For Ge (Cmcm), we look for the share of Ge replaced by Si that brings the maximum zone-centre vibration frequency to 427.1 cm⁻¹, allowing a deviation of 7.0 cm⁻¹, and we do so by running Tersoff calculations in LAMMPS 22 Jul 2025. The only settings at which we can run the calculation are 0, 25, 50, 87.5 and 100 %.

Our first run is made at 0 % and returns 329.9 cm⁻¹. The first run was made at one end of the range of settings, and its value came out too low. Only settings on one side of it are left to try, so we turn next to 25 %, which gives 428.9 cm⁻¹. At 25 % we have 428.9 cm⁻¹, close enough to 427.1 cm⁻¹, and the search is complete after two runs. To reach exactly 427.1 cm⁻¹, interpolation between the runs indicates a setting of about 24.5 %.